Among 11 films that contain silicon, we seek an ionisation energy of 6.26 eV, allowing a deviation of 0.10 eV. Calculations with PBE in CP2K 2026.2 proceed one candidate at a time. Before these calculations, we relax the crystal structures with r2SCAN. The table below lists the band gap for every candidate, taken from earlier calculations.

| candidate | crystal structure | film | band gap (eV) |
|---|---|---|---|
| Rb2SiF6(110) | Fm-3m | 9.2 Å | 6.55 |
| Al2Si2O7(001) | C2/c | 4.4 Å | 3.73 |
| Si2GeSn(11-20) | P3m1 | 6.2 Å, H-capped | 2.06 |
| Si3Ge(110) | Cmcm | 6.3 Å, H-capped | 1.52 |
| SiGeO4(110) | I4_1md | 4.3 Å | 3.21 |
| SiO2(110) | C222_1 | 13.2 Å | 1.70 |
| Si5Ge(100) | Imm2 | 5.8 Å, H-capped | 1.61 |
| NbSi2BiO8(100) | I-4m2 | 10.2 Å | 1.74 |
| SiSn(10-10) | wurtzite | 11.0 Å, H-capped | 0.93 |
| Li2SiO3(110) | Cmc2_1 | 9.2 Å | 4.47 |
| MgSiN2(11-20) | R-3m | 4.2 Å | 0.44 |

For films that contain silicon, previous results indicate that band gap and ionisation energy mostly rise together, so that a larger band gap points to a higher ionisation energy. This serves as a guide in the search.

A first calculation, for Rb2SiF6(110), returns 8.07 eV.

We are above the target and move to Li2SiO3(110), whose band gap of 4.47 eV is smaller. This gives 6.93 eV.

Drawing a straight line through the two latest results, we expect the target at a band gap of roughly 3.25 eV. SiGeO4(110), with 3.21 eV, lies nearest among the rest. It yields 8.90 eV.

The result for SiGeO4(110) moves away from the target, against the rule of thumb, so the band gap is not all that counts. We continue the search. We are above the target and move to MgSiN2(11-20), whose band gap of 0.44 eV is smaller. This gives 4.07 eV.

A linear estimate from the last two results places the target near a band gap of 1.70 eV. We take SiO2(110), the closest of those left at 1.70 eV, and obtain 6.30 eV.

SiO2(110) meets the target with 6.30 eV, after five runs.